### Finding the strain along [001] under uniaxial stress that gives Nb6AsP5 (Cm) a chosen mean nearest-neighbour distance

For Nb6AsP5 (Cm), the mean nearest-neighbour distance depends on the strain along [001] under uniaxial stress. The search seeks a mean nearest-neighbour distance of 2.538 Å, within 0.001 Å. The calculations use GPAW 26.7.0 with PBE. The possible settings are -1, 0, +1 and +2 %. Values between them were not calculated.

At +1 %, the first result is 2.545 Å. The last result was too high. In general, stretching a crystal usually moves its atoms apart. This led to -1 % as the next setting, with a result of 2.538 Å. With 2.538 Å at -1 %, the target is met. The search used two runs.